Which of the crystals that contain gallium has the wanted Fermi velocity

Among 13 crystals that contain gallium, one with a Fermi velocity of 11.5 ×10⁵ m/s is sought, within 0.4 ×10⁵ m/s. The Fermi velocity comes from WC runs in SIESTA, one candidate after the other. From earlier calculations, the volume per atom is known for every candidate:

```
candidate              volume per atom (Å³)
TiGa (P4/mmm)                          15.3
GaFe3 (Cu3Au type)                     11.8
GaP (rock salt)                        16.8
GaTe (rock salt)                       25.2
LiGa2Pd (Heusler)                      14.3
Ga2Cu (CdI2 type)                      14.9
GaSi2 (CdI2 type)                      16.0
GaAgO2 (P3m1)                          13.4
AlGaNi2 (Heusler)                      11.9
AlGaAu (half-Heusler)                  18.6
Ti2GaMo (P4/mmm)                       15.5
Al2Ga (CdI2 type)                      16.6
GaInBi2 (R-3m)                         28.2
```

Among crystals that contain gallium, a larger volume per atom has mostly gone with a higher Fermi velocity in earlier results. The choice follows this trend. First: LiGa2Pd. Result: 10.3 ×10⁵ m/s. The last result is too low. A larger volume per atom points to Ti2GaMo (15.5 Å³), which gives 3.6 ×10⁵ m/s. The result for Ti2GaMo moved away from the target, against the rule of thumb. So the volume per atom is not all that counts. The search continues. Since the value is too low, GaTe is tried next for its larger volume per atom of 25.2 Å³. It gives 11.6 ×10⁵ m/s. The result lies within the tolerance, so this is the crystal being sought.